Calculations with PET-OMat-S in UPET 0.3.1 are carried out at several settings of strain along [0001] under uniaxial stress in order to determine where the transverse strain of TiSiC2 (P6_3mc) reaches 0.72 %, within 0.06 %. Runs can be carried out at -3, -1.5, +1.5 and +3 % only.

A first calculation is carried out at +3 %. It gives -0.57 %. The present value is too low. As a crystal that is stretched in one direction usually shrinks across it, the appropriate next setting is -1.5 %. The calculation at this setting gives 0.33 %.

A linear estimate based on the last two results places the target near -3.5 %. The run is made at the closest available setting, -3 %, and yields 0.73 %. This result is within the tolerance, and the search ends after three runs.